**Dependence of the minimum direct gap of WO3 (P2_1/c) on biaxial strain in the (001) plane**

At which biaxial strain in the (001) plane does the minimum direct gap of WO3 (P2_1/c) come to 1.356 eV, within 0.008 eV? This is determined from PBEsol calculations carried out in GPAW. The available runs are restricted to -1, 0, +1 and +2 %, and no intermediate settings can be computed.

Starting at 0 %, the calculation returns 1.331 eV. This is too low, and a single run does not show in which direction to move. A second run is therefore made at -1 %, giving 1.359 eV. With this result inside the tolerance, the search ends. If the runs are interpolated, exactly 1.356 eV is reached at roughly -0.89 %.